**Screening crystals that contain indium for a set minimum direct gap**

Candidate by candidate, PBE calculations in SIESTA test 8 crystals that contain indium for a minimum direct gap within 0.1 eV of 0.4 eV. Earlier work has calculated the mean nearest-neighbour distance for all candidates. The table lists them.

| candidate | structure | mean nearest-neighbour distance (Å) |
|---|---|---|
| In2HgSe4 | I-4 | 2.662 |
| CsTi2InO6 | P4/mmm | 2.108 |
| Sc3InN4 | C2/m | 2.243 |
| AlGaInP3 | Cm | 2.419 |
| GaIn3P4 | Amm2 | 2.501 |
| Sc3InN4 | Pm-3m | 2.291 |
| ScInCdO4 | R3m | 2.140 |
| Sc3InO6 | Cm | 2.062 |

In earlier results for crystals that contain indium, candidates whose mean nearest-neighbour distance is larger mostly have a minimum direct gap that is smaller. This guides which one the search tries.

1. For Sc3InN4 (C2/m), the first candidate, the calculation returns 1.5 eV.
2. To bring the value down, we try GaIn3P4, with a mean nearest-neighbour distance of 2.501 Å, which is larger. It returns 0.4 eV.

That matches the target of 0.4 eV, and the search ends after two runs.